Among 12 crystals that contain silicon, a crystal with a longitudinal speed of sound of 5.99 km/s, within 0.10 km/s, was sought by calculating the longitudinal speed of sound of one candidate after another with MACE-MPA-0 in MACE. The candidates and their volume per atom, as known from earlier calculations, are set out below.

```
candidate	structure	volume per atom (Å³)
CoIrSi2	P2_1	12.11
CoNi4Si10	C2/m	13.32
Ta6SiGe	Pm-3	16.43
Sc2TiSiO7	Cm	12.65
ZrFe6Si5Ge	P-6m2	12.55
Ti2NiIrSi2	Pmn2_1	14.05
Co2NiPt5Si8	Cm	13.99
PdPt3Si4	I4mm	14.34
NiPtSiGe	Pm	14.46
Nb7NiSi8	Pm	14.97
Si3Ge3SnC	Cm	19.70
ZrSi3Ge2C2	Cm	15.02
```

For crystals that contain silicon, earlier calculations indicate that the longitudinal speed of sound is mostly lower where the volume per atom is larger. The search made use of this.

1. The first candidate is PdPt3Si4, whose longitudinal speed of sound comes out as 4.86 km/s.
2. The result lies below the target, and the search moves to a smaller volume per atom. For CoIrSi2 (12.11 Å³) the calculation yields 6.26 km/s.
3. A linear estimate from the two latest results places the target near a volume per atom of 12.54 Å³. The nearest remaining crystal is ZrFe6Si5Ge (12.55 Å³), which yields 6.78 km/s.
4. Against the general tendency, ZrFe6Si5Ge lies further from the target, indicating that other factors besides the volume per atom play a part. Since the value exceeds the target, the next candidate is Ti2NiIrSi2, whose volume per atom is larger at 14.05 Å³. Its result is 6.02 km/s.

Its result meets the target of 5.99 km/s within the tolerance, which identifies it as the crystal sought.